Among 11 crystals that contain vanadium, a crystal with a shear modulus of 296.3 GPa ± 6.0 GPa is sought. Candidates are calculated one after another using the unnamed plane-wave code at the HSE06 level.

The formation energy of each candidate is known from earlier calculations and is listed below.

```
candidate    structure  formation energy (eV/atom)
HfVSn2O8          Immm                       -2.35
VMoSi4            C2/m                       -0.50
VPt2              Immm                       -0.64
Nb3V3CoRh           R3                       -0.14
VMo3N4           P-3m1                       -0.58
Ta2VC3           P-3m1                       -0.65
V3MoN4           P-6m2                       -1.09
VMo3              Immm                       -0.12
VMoSi2Ge2         Aem2                       -0.30
HfV3C4           Pm-3m                       -0.51
TaV2       cubic Laves                       -0.17
```

Earlier results for crystals that contain vanadium show that those with a higher formation energy mostly have a lower shear modulus. This is used to guide the choice of candidates.

A first calculation for VMoSi2Ge2 gave a shear modulus of 146.6 GPa. To bring the value up, the next pick had a lower formation energy. It was V3MoN4, whose formation energy was -1.09 eV/atom, and the result was 295.5 GPa. The value falls within the tolerance, so the search was stopped at this crystal.